**Finding the strain along [0001] under uniaxial stress at which Be2CdHgS4 (P3m1) reaches a target band gap**

I looked for the strain along [0001] under uniaxial stress that brings the band gap of Be2CdHgS4 (P3m1) to 0.95 eV, within 0.02 eV, using PBEsol in the unnamed code and trying one setting after another. Bear in mind that the calculations can be set up at -1.5, -0.75, 0, +0.75 and +1.5 % and at no other settings.

At +0.75 %, the first calculation came out at 0.80 eV. This was below the target, but with only one run I could not tell which direction to take, so I tried 0 % next and got 0.88 eV. A straight line through the last two runs reaches the target at about -0.66 %, and the nearest setting available is -0.75 %, which gave 0.96 eV. Since this lies within the tolerance, the search was complete after three runs.